The question here is at which biaxial strain in the plane normal to [111] the volume per atom of Pt (fcc) reaches 15.57 Å³, within 0.02 Å³. I answer it with calculations using PBE in the unnamed plane-wave code. For reference, the settings that can be run are -2.5, -2.08, -1.67, -1.25, -0.83, 0, +0.42, +0.83, +1.67, +2.08 and +2.5 %. Values in between cannot be computed directly.

The run at 0 % comes out at 15.67 Å³. The value so far is too high. Since stretching a crystal usually gives it more volume, the next run moves to -1.25 %, which gives 15.51 Å³.

From the last two runs, a linear estimate gives -0.78 %. The closest setting available is -0.83 %, and it gives 15.56 Å³. With this result inside the tolerance, the search is complete after three runs.